The question here is which of 14 films that contain manganese has a maximum atomic spin moment of 2.62 μB, within 0.09 μB, where the maximum atomic spin moment is calculated with LDA in SIESTA one candidate at a time. The geometries were taken from an earlier relaxation with PBE.

From previous calculations we already know the density of states near the Fermi level of each candidate. These values are listed here.

```
candidate        crystal structure                    film  DOS within 0.2 eV of the Fermi level (states/eV per atom)
MnFe2CoNi2(001)               P2/m                   6.1 Å                                                       0.89
Mn2GaSi(100)                Pmn2_1                   5.8 Å                                                       0.64
Nb5V2Mn3(010)                    –  11 Å, V at the surface                                                       1.17
MnB(001)                      Pnma                   6.2 Å                                                       0.84
MnCrTe2(110)                P4/mmm                  11.5 Å                                                       0.56
MnFeNi2(110)                P4/mmm                   7.4 Å                                                       0.97
MnAlNi(11-20)             P6_3/mmc                   8.3 Å                                                       0.93
CaMn5S6(100)                  C2/m                  16.6 Å                                                       0.53
Mn3Sn(0001)               P6_3/mmc                   6.5 Å                                                       1.51
Mn3BP2(100)                      –   8 Å, B at the surface                                                       0.76
NaMnP(100)                  P4/nmm                   3.8 Å                                                       0.64
MnZnPd4(010)                P2_1/m                   8.3 Å                                                       0.36
MnNi2Sn(110)               Heusler                   4.3 Å                                                       0.79
Mn3Ga2Fe3(111)                   –  8 Å, Mn at the surface                                                       1.28
```

Earlier results for films that contain manganese show that those with a higher density of states near the Fermi level mostly have a smaller maximum atomic spin moment, and this guides which candidate to try next.

The search begins with MnNi2Sn(110), at 3.90 μB. That is too high, so a crystal with a higher density of states near the Fermi level is next: Mn3Ga2Fe3(111), whose density of states near the Fermi level is 1.28 states/eV per atom. It gives 3.22 μB. Because the result is too high, we choose Mn3Sn(0001) next, whose density of states near the Fermi level of 1.51 states/eV per atom is higher. Its value is 2.60 μB. This crystal meets the tolerance, and the search closes after three runs.